The bulk modulus of crystals that contain gallium and the search for a specified value

Which of 12 crystals that contain gallium has a bulk modulus of 93 GPa, to within 3 GPa? To answer this, candidates are calculated one after another with r2SCAN+D3(BJ) in GPAW 26.7.0. The table below lists the mean nearest-neighbour distance of the candidates, taken from earlier calculations.

```
candidate  structure  mean nearest-neighbour distance (Å)
AlGa2Sb3       I-4m2                               2.6434
GaSe             R3m                               2.4445
Ga4TeSe3          Pm                               2.4668
GaP         wurtzite                               2.3601
GaIn3Te4        P3m1                               2.7427
GaInS2         P-6m2                               2.4307
AlGa2P3        I-4m2                               2.3609
Ga2TeSe       P6_3mc                               2.4950
GaIn3Sb4        Amm2                               2.7313
Ga4Te3Se          Pm                               2.5153
AlGa2As3       I-4m2                               2.4469
Ga2TeSe         P3m1                               2.4958
```

The choice of candidates is guided by earlier results for crystals that contain gallium, in which a larger mean nearest-neighbour distance mostly accompanies a lower bulk modulus.

For AlGa2Sb3, the first candidate, the bulk modulus comes out as 57 GPa.

The value is below the target. A smaller mean nearest-neighbour distance is therefore sought, and Ga4TeSe3 (2.4668 Å) is calculated next, giving 30 GPa.

For Ga4TeSe3 the result departs from the target rather than approaching it. The mean nearest-neighbour distance therefore cannot be the sole guide, and further candidates are examined. Since the result is too low, the search moves to a smaller mean nearest-neighbour distance. The candidate GaP, whose mean nearest-neighbour distance is 2.3601 Å, gives 93 GPa.

It is thus the crystal that was sought, and the search ends here.